Identifying a crystal with the required net spin moment per atom from among crystals of space group Fm-3m

This memo sets out a search among 9 crystals of space group Fm-3m for a net spin moment per atom of 1.092 μB within 0.050 μB, calculating one candidate at a time with LDA in VASP. The geometries used here are those obtained from an earlier relaxation with PBEsol.

Values of density of states near the Fermi level from earlier calculations are available for all candidates and are given here.

| candidate | DOS within 0.2 eV of the Fermi level (states/eV per atom) |
|---|---|
| Ba2FePbO6 | 0.239 |
| GaFe3 | 0.900 |
| Co7Pt | 1.257 |
| Ba2TaRuO6 | 0.394 |
| Fe3Si | 1.032 |
| BaSrRu2O6 | 0.805 |
| Mn3Si | 1.248 |
| Cd2MoSiO6 | 0.437 |
| Sr2NiMoSe6 | 0.890 |

Past results for crystals of space group Fm-3m suggest that a higher density of states near the Fermi level mostly means a larger net spin moment per atom, and this is used to guide the search.

Ba2FePbO6 was calculated first and gives 0.337 μB. This is below the target, so a crystal with a higher density of states near the Fermi level was chosen next: BaSrRu2O6, whose density of states near the Fermi level is 0.805 states/eV per atom. It gives 0.205 μB. The result for BaSrRu2O6 moved away from the target, contrary to the rule of thumb, so the density of states near the Fermi level is not the only factor at work. Next comes Co7Pt, chosen for its higher density of states near the Fermi level of 1.257 states/eV per atom because the last result was too low, and it yields 1.460 μB. The last two results, joined by a straight line, point to a density of states near the Fermi level of about 1.124 states/eV per atom. Fe3Si, with 1.032 states/eV per atom, is the closest remaining candidate and gives 1.080 μB. The target is met by Fe3Si, at 1.080 μB. The search took four runs.